### Finding the biaxial strain in its plane that gives BiSbSe3 (single layer) a set band gap

We look for the biaxial strain in its plane that brings the band gap of BiSbSe3 (single layer) to 0.426 eV, to within 0.020 eV, with LDA calculations run in CP2K. Only -2, -1, 0, +1 and +2 % are available as settings for the runs.

A first calculation at 0 % yields 0.638 eV. The value is too high, and with only one run the direction is open, so a second run is made at -2 %. Result: 0.787 eV. A straight line through the last two runs reaches the target near +2.8 %. The nearest available setting is +2 %, which gives 0.424 eV. The result is close enough to 0.426 eV, and the search ends here.

For reference, the following table collects the runs described above in the order in which they were made.

| strain (%) | band gap (eV) |
|---|---|
| 0 | 0.638 |
| -2 | 0.787 |
| 2 | 0.424 |